In this exercise, the biaxial strain in the (100) plane is varied until the mean nearest-neighbour distance of K2Zn6O7 (P4_2/mnm) equals 2.034 Å within 0.001 Å. The values are calculated with r2SCAN using VASP. Only the settings -1.5, -0.75, 0, +0.75 and +1.5 % may be used for runs. Intermediate values are not accessible.

The calculation at 0 %, our starting point, gives 2.039 Å. As the value found so far is too high and stretching a crystal usually moves its atoms apart, the search continues with -0.75 %. The result at this setting is 2.038 Å. We have moved the right way but have not yet gone far enough. A run at -1.5 % gives 2.034 Å. This value is close enough to 2.034 Å, and the search is complete after three runs.